Goal: find, among 12 crystals of three elements, a crystal whose effective electron mass is 0.39 mₑ within 0.01 mₑ. Calculations use LDA in CP2K, one candidate at a time. For the structures, a prior r2SCAN relaxation was used.

Band gaps for each candidate, from earlier calculations:

```
candidate  structure  band gap (eV)
MgZnO2         P-3m1           1.84
Al6AsN5         P31m           2.90
Si3Ge3N8          Pm           3.56
Na2Zn2O3    P4_32_12           1.22
Al2Ga3N5       I-4m2           2.59
Al4CO4        Cmc2_1           3.92
ScIn3N4           Pm           0.71
ScGaO3            Cm           2.74
Sc3Al2N5        C2/m           0.36
Zn5Se2S3          Cm           1.43
Mg6TeS5           C2           2.29
CdSO4           Cmcm           2.94
```

Within crystals of three elements, earlier results mostly pair a larger band gap with a larger effective electron mass. The selection follows this.

1. First candidate: MgZnO2, with an effective electron mass of 0.29 mₑ.
2. Since this falls short, a candidate with a larger band gap is chosen: Al6AsN5 (2.90 eV), which returns 0.28 mₑ.
3. This goes the wrong way, with Al6AsN5 further from the target than the previous candidate. More than band gap matters here, and the search carries on. With the value too low, Al4CO4 comes next for its larger band gap of 3.92 eV, and it gives 0.40 mₑ.

This is the crystal we were looking for, so the search stops here.